**Selecting from crystals that contain scandium by band gap**

Candidates from 10 crystals that contain scandium are calculated one by one with HSE06 in VASP 6.6.1 until one has a band gap of 5.748 eV within 0.200 eV.

From earlier calculations, the candidates have the following formation energies.

```
candidate  structure  formation energy (eV/atom)
ScInN2          P3m1                      -0.914
ScInN2        P4/nmm                      -0.923
LaScO3          R-3c                      -3.713
Y3Sc2GaN6       C2/m                      -1.563
ScAuO2          R-3m                      -2.363
ScAlIn2N4       Cmmm                      -0.608
ScAlGa2O6       C2/m                      -2.556
ScTaPb2O6      Fm-3m                      -2.435
LiScO2          R-3m                      -3.017
ScAlO3          R-3c                      -3.372
```

For crystals that contain scandium, earlier results indicate that the band gap is mostly smaller where the formation energy is higher. This guides the choice. For the first candidate, Y3Sc2GaN6, the band gap is 1.470 eV. This is too low, so a crystal with a lower formation energy follows: LaScO3 (-3.713 eV/atom), which gives 5.846 eV. This result is within tolerance of the target, so this is the crystal sought.